To establish the biaxial strain in the (0001) plane at which the density of Sn3TeSe2 (P-3m1) equaled 6.34 g/cm³ to within 0.01 g/cm³, a series of PBEsol calculations was run in GPAW 26.7.0. Only the settings -1.5, -0.75, 0, +0.75 and +1.5 % were available for the calculations.

The search began at -0.75 %, which gave 6.47 g/cm³. The value obtained so far was too high. Since stretching a crystal usually lowers its density, the search moved to 0 %, which gave 6.42 g/cm³. A linear estimate based on the last two runs gave about +1.20 %, and the next calculation was made at the nearest setting, +1.5 %. It gave 6.34 g/cm³. This value fell within the tolerance, so the search was concluded after three runs.